# Screening films with (100) faces that contain nitrogen by ionisation energy

The search covers 8 films with (100) faces that contain nitrogen and seeks an ionisation energy of 6.20 eV, within 0.10 eV, using r2SCAN in VASP for one candidate after another. Earlier calculations give the band gap of each candidate, as the following table lists.

| candidate | crystal structure | film | band gap (eV) |
|---|---|---|---|
| YScInN3(100) | C2/m | 9.8 Å | 1.094 |
| Sc3InN4(100) | I4/mmm | 9.0 Å | 1.652 |
| ScIn2N3(100) | Cmc2_1 | 16.0 Å | 1.510 |
| B3P2N(100) | Imm2 | 7.5 Å | 1.236 |
| In2AsN(100) | Pmn2_1 | 7.8 Å | 1.023 |
| Sr4MgZnN4(100) | Cmmm | 8.1 Å | 0.510 |
| YSc2In3N6(100) | C2/m | 20.9 Å | 1.769 |
| AlGa2N3(100) | Cmc2_1 | 14.2 Å | 2.772 |

Earlier results for films with (100) faces that contain nitrogen show that those with a larger band gap mostly have a higher ionisation energy. This guides the choice of candidates.

The search starts with ScIn2N3(100), whose ionisation energy comes out at 5.59 eV. Too low. A candidate with a larger band gap follows, namely YSc2In3N6(100) at 1.769 eV, and yields 4.42 eV. Against the rule of thumb, YSc2In3N6(100) lands further from the target. The band gap is not all that counts. Since the value lies below the target, the search picks AlGa2N3(100), whose band gap of 2.772 eV is larger. It gives 6.15 eV. This matches the target of 6.20 eV, and the search ends after three runs.